# Screening films that contain silicon for a chosen minimum direct gap

This section searches 13 films that contain silicon for a minimum direct gap of 1.867 eV, within 0.200 eV. Each candidate is calculated in turn with PBEsol in Quantum ESPRESSO.

Previous calculations provide the mean nearest-neighbour distance of all candidates. The table below lists them.

| candidate | crystal structure | film | mean nearest-neighbour distance (Å) |
|---|---|---|---|
| CsKSiF6(110) | F-43m | 12.1 Å | 1.958 |
| Si3GeO8(010) | Immm | 9.0 Å | 1.749 |
| Si5Se2O8(001) | – | 9 Å, Se at the surface | 1.681 |
| ZnSiS3(010) | Cc | 16.7 Å | 2.124 |
| ZnSiAsP(010) | Cc | 3.9 Å | 2.257 |
| In2Si2O7(110) | C2/m | 10.4 Å | 1.724 |
| Si2GeC(11-20) | P3m1 | 3.4 Å | 1.920 |
| Li2SiO3(110) | Cmc2_1 | 9.3 Å | 1.700 |
| MgSiO3(100) | – | 12 Å, O at the surface | 1.710 |
| ZnSiN2(11-20) | R3m | 4.6 Å | 1.742 |
| ZrSi3O8(100) | Cmmm | 9.1 Å | 1.772 |
| LiSiNO(100) | Pca2_1 | 10.4 Å | 1.697 |
| CaMgSi(001) | Pnma | 4.1 Å | 2.711 |

Within films that contain silicon, the minimum direct gap is mostly smaller where the mean nearest-neighbour distance is larger. This rule from earlier results directs the search.

CaMgSi(001) is calculated first. It gives 0.482 eV.

The result is too low. So the search turns to a smaller mean nearest-neighbour distance. The choice is ZnSiAsP(010), at 2.257 Å. Its result is 1.321 eV.

By a straight line through the last two points, the target lies near a mean nearest-neighbour distance of 1.962 Å. Of the candidates left, CsKSiF6(110) is closest, with 1.958 Å. It yields 6.687 eV.

A linear estimate from the last two results gives a mean nearest-neighbour distance of about 2.227 Å. The closest remaining candidate is ZnSiS3(010), with 2.124 Å. Its result is 2.017 eV.

This value is close enough to the target. No further crystal is checked.